We want to find, among 8 crystals of space group R3m, one with a band gap of 2.2 eV (within 0.1 eV). Each candidate is calculated in turn using HSE06 in the unnamed plane-wave code. The atomic positions and cell shapes were taken from a prior r2SCAN relaxation.

Here is the mean atomic mass of every candidate, which is already available.

```
candidate  mean atomic mass (u)
AlIn4N5                   55.63
AlIn4P5                   64.11
Al5SbAsP3                 42.45
AlIn4As5                  86.09
CuGeAsSe                  72.52
ZnS                       48.72
Al7As5P2                  44.67
Si7GeC8                   22.83
```

Earlier results for crystals of space group R3m suggest that a higher mean atomic mass usually goes with a smaller band gap, and we use that to guide the choice.

For the first calculation I took Al5SbAsP3. The result is 0.7 eV. Since the result is too low, I moved to a crystal with a lower mean atomic mass, namely Si7GeC8 (22.83 u), which gives 2.2 eV. With this result the crystal counts as a match for 2.2 eV, and no further candidates need to be checked.